Using HSE03 in VASP 6.6.1, we go through 11 crystals that contain gallium one at a time, looking for a minimum direct gap of 3.62 eV within 0.10 eV. The structures used here had already been relaxed with PBE. Here are the candidates with their known mean atomic mass:

| candidate | structure | mean atomic mass (u) |
|---|---|---|
| AlGa5N6 | P31m | 38 |
| ScAl2Ga3N6 | P3m1 | 33 |
| GaN | zinc blende | 42 |
| ScGa2InO6 | P-3m1 | 40 |
| AlGaInAs3 | P3m1 | 73 |
| GaAlN2 | Pmn2_1 | 31 |
| ScAlGa2N4 | Pm | 33 |
| Ga3AlAs4 | Amm2 | 67 |
| Ga5InAs6 | Cm | 76 |
| AlGa5As6 | Cm | 69 |
| GaAlN2 | R-3m | 31 |

Earlier results for crystals that contain gallium show that those with a higher mean atomic mass mostly have a smaller minimum direct gap. We use this to guide the choice.

We begin with AlGa5As6, which gives 1.03 eV.

Since the result is below the target, we pick ScAl2Ga3N6, with a lower mean atomic mass of 33 u. Result: 3.48 eV.

The value is too low. Going to a lower mean atomic mass, the next candidate is GaAlN2 (Pmn2_1) at 31 u, giving 3.64 eV.

That matches 3.62 eV within the tolerance, so this crystal is our answer.